Target: a mean nearest-neighbour distance of 2.4539 Å ± 0.0004 Å for W2TeS3 (Pmc2_1). Setting varied: strain along [100] under uniaxial stress. Method: PET-OMat-S+D3(BJ), run in UPET 0.3.1. Only the settings -3.6, -2.4, -1.2 and 0 % are available for runs.

First run: −3.6 %, giving 2.4499 Å. −1.2 % is chosen next, because the value is too low and stretching a crystal usually moves its atoms apart. It gives 2.4573 Å. A linear estimate from the last two runs gives about −2.3 %. The next run uses the nearest setting, −2.4 %, and gives 2.4540 Å. This lies within the tolerance of the target, so no further run is needed. Total: three runs.